Target: a maximum zone-centre phonon frequency without LO shift of 293.9 cm⁻¹, give or take 20.0 cm⁻¹. Candidates: 12 crystals that contain zinc. Method: PBEsol in Quantum ESPRESSO, one crystal per run.

For every candidate, the bulk modulus is available from earlier calculations. They are listed below.

| candidate | bulk modulus (GPa) |
|---|---|
| Zn4TeS3 (P3m1) | 68.12 |
| Mg2ZnCdSe4 (Pm) | 52.54 |
| Zn2TeS (P3m1) | 60.57 |
| ZnCd2HgTe4 (P-4m2) | 44.08 |
| ZnMoN2 (P6_3/mmc) | 277.34 |
| ZnRh (CsCl type) | 199.80 |
| Zn2BeS3 (Imm2) | 84.84 |
| MgZn2Se3 (I-4m2) | 59.49 |
| HfZnO3 (R3c) | 181.69 |
| LiZnF3 (cubic perovskite) | 83.57 |
| NaZn2 (cubic Laves) | 43.94 |
| Zn2HgTe2Se (P3m1) | 50.79 |

Earlier results for crystals that contain zinc show that those with a higher bulk modulus mostly have a higher maximum zone-centre phonon frequency without LO shift. That guides the choice here. ZnMoN2 first. Its maximum zone-centre phonon frequency without LO shift is 725.9 cm⁻¹. The result is above the target, so we move to a lower bulk modulus. Zn2BeS3 has 84.84 GPa and gives 547.5 cm⁻¹. Too high. So next a crystal with a lower bulk modulus: NaZn2, whose bulk modulus is 43.94 GPa. It gives 201.4 cm⁻¹. Join the last two results with a straight line and the target falls at a bulk modulus near 54.87 GPa. We take Mg2ZnCdSe4, with 52.54 GPa, and get 305.1 cm⁻¹. So Mg2ZnCdSe4 is the answer, with 305.1 cm⁻¹. We needed four runs.